**Films that contain tellurium screened for a target ionisation energy**

We search 12 films that contain tellurium for an ionisation energy of 5.490 eV, within 0.050 eV. Each candidate needs its own calculation. These use LDA in SIESTA. The crystal structures were relaxed beforehand with PBEsol.

Earlier calculations give the band gap of every candidate. These values are listed below.

\begin{tabular}{lrrr}
\hline
candidate & crystal structure & film & band gap (eV) \\
\hline
RbHfAgTe3(010) & P2\_1/m & 4.2 Å & 1.340 \\
GeSnTe2(110) & P4/mmm & 12.2 Å & 0.344 \\
Mg4TeSe3(010) & Cm & 6.4 Å & 2.427 \\
TeSe5(100) & C2 & 21.1 Å & 0.437 \\
MgCd3Te4(11-20) & R3m & 6.9 Å & 1.805 \\
Zn4HgTe2Se3(11-20) & R3m & 4.2 Å & 2.430 \\
AuGe2SbTe5(11-20) & P3m1 & 4.2 Å & 0.379 \\
BeTe(110) & zinc blende & 7.9 Å & 1.855 \\
PdPtTe4(010) & P2\_1/c & 6.8 Å & 0.207 \\
Ge3TeSeS(010) & Cm & 4.0 Å & 0.839 \\
Cd2TeSe(11-20) & P3m1 & 13.3 Å & 1.161 \\
Pb2TeS(11-20) & R-3m & 4.4 Å & 1.428 \\
\hline
\end{tabular}

Among films that contain tellurium, a larger band gap mostly goes with a higher ionisation energy. This is known from earlier results. It guides the choice of candidates.

1. RbHfAgTe3(010) is calculated first. Its ionisation energy is 5.321 eV.
2. Too low. We move to a larger band gap and choose Pb2TeS(11-20) (1.428 eV). The result is 4.939 eV.
3. Pb2TeS(11-20) did not behave as the rule of thumb predicts. Its result moved away from the target. The band gap is only a rough guide. We go on. We are below the target. Next is Mg4TeSe3(010), with a larger band gap of 2.427 eV. Its result is 5.879 eV.
4. A straight line through the last two results puts the target at a band gap of about 2.014 eV. Of the remaining candidates, BeTe(110) comes nearest, with 1.855 eV. It gives 5.573 eV.
5. By a straight line through the last two results, we need a band gap of about 1.700 eV. MgCd3Te4(11-20) has 1.805 eV, the nearest value left. Its result is 5.454 eV.

This crystal meets the tolerance. The search ends after five runs.